Setting pressure to reach a chosen minimum direct gap in MnPSe3 (R-3)

For MnPSe3 (R-3), the question is which pressure yields a minimum direct gap of 1.18 eV, within 0.02 eV. The answer is sought through rSCAN calculations performed with GPAW. The crystal structures had been relaxed beforehand with rev-vdW-DF2. Only the settings 0, 2, 4 and 8 GPa are accessible to the calculations.

At 2 GPa, the initial calculation yields 1.29 eV.

Since the value is too high and the direction is not yet known, 4 GPa is tried next. The result is 1.17 eV.

This meets the target within the tolerance. The search concludes after two runs.

An interpolation between the runs places the exact value of 1.18 eV at approximately 3.83 GPa.